The task is to find, among 11 crystals that contain oxygen, a crystal whose density lies within 0.20 g/cm³ of 7.63 g/cm³. Candidates are calculated one after the other with SevenNet-l3i5 in SevenNet. For every candidate, the mean atomic mass is known in advance. The values are as follows.

```
candidate  structure  mean atomic mass (u)
In4TeSeO4       Cmmm                  73.0
PbAs2O6        P-31m                  50.3
TiO2          P6_422                  26.6
ScGaSi2O7         C2                  25.7
BaLaCuBO5       P4bm                  47.8
InCu3O2         R-3m                  56.2
InAgO         P4/mmm                  79.6
BaSrIr2O6     P4/mmm                  70.5
Ca2ZrTiO6       I4/m                  31.5
Ga2SnO4         Ama2                  46.0
ScPO4       I4_1/amd                  23.3
```

For crystals that contain oxygen, earlier results indicate that the mean atomic mass and the density tend to rise together: a higher mean atomic mass mostly means a higher density. The choice of candidates follows this.

InCu3O2 is calculated first. Its density is 6.03 g/cm³. The result is too low. Turning to a higher mean atomic mass, the next candidate is In4TeSeO4 (73.0 u), which gives 7.27 g/cm³. A straight line through the last two results puts the target at a mean atomic mass of about 77.9 u. Of the candidates left, InAgO comes nearest (79.6 u), and it gives 7.60 g/cm³. This matches the target of 7.63 g/cm³, so the search stops with this crystal.